**Search for a target maximum zone-centre phonon frequency without LO shift among crystals of space group P-4m2 that contain selenium**

From a set of 8 crystals of space group P-4m2 that contain selenium, a crystal with a maximum zone-centre phonon frequency without LO shift of 410.0 cm⁻¹, within 10.0 cm⁻¹, is to be found. For this, PBEsol calculations in Quantum ESPRESSO 7.5 are carried out on one candidate after another. The table below lists the mean nearest-neighbour distance of each candidate, as obtained in earlier calculations.

| candidate | mean nearest-neighbour distance (Å) |
|---|---|
| Li2TaSe2 | 2.551 |
| Li2NbSe2 | 2.546 |
| ZnCd2HgSe4 | 2.572 |
| KLiH2Se2 | 2.010 |
| Hg2SeS | 2.581 |
| Mn2SeO | 2.081 |
| Pb2SeS | 2.856 |
| CsKMgSe2 | 2.971 |

Among crystals of space group P-4m2 that contain selenium, earlier results indicate that a larger mean nearest-neighbour distance mostly goes with a lower maximum zone-centre phonon frequency without LO shift. The search uses this as a guide.

The search starts with Pb2SeS, for which the calculation gives 196.8 cm⁻¹. Because the result lies below the target, the choice falls on a crystal with a smaller mean nearest-neighbour distance, namely Hg2SeS (2.581 Å). The calculated value is 225.1 cm⁻¹. As the value is too low, a candidate with a smaller mean nearest-neighbour distance is selected, namely Li2NbSe2, with 2.546 Å. Its result is 413.6 cm⁻¹. The crystal thus meets the target of 410.0 cm⁻¹, and the search concludes.